Which of these 11 crystals of space group Cmmm reaches a density of 5.11 g/cm³ within 0.20 g/cm³? Running them in turn with PBEsol in SIESTA 5.4.2. Known mean atomic mass for each candidate:

| candidate | mean atomic mass (u) |
|---|---|
| Li2AgF4 | 28.2 |
| Cr2AlB2 | 30.5 |
| Mn3Zn2Cd | 68.0 |
| NbAlSe2O2 | 51.6 |
| TiPbS4 | 63.9 |
| MgZnF4 | 27.6 |
| MnAg3 | 94.6 |
| Na2YTe2F | 68.2 |
| HfSi3O8 | 32.6 |
| CdCoF4 | 41.2 |
| V2O5 | 26.0 |

We pick using a trend seen before in crystals of space group Cmmm. Those with a higher mean atomic mass mostly have a higher density. The trend is not assumed beyond crystals of space group Cmmm.

1. First calculation, NbAlSe2O2: 5.58 g/cm³.
2. Too high. Next comes CdCoF4, whose mean atomic mass is lower at 41.2 u. Its result is 5.12 g/cm³.

This is the one. We stop here.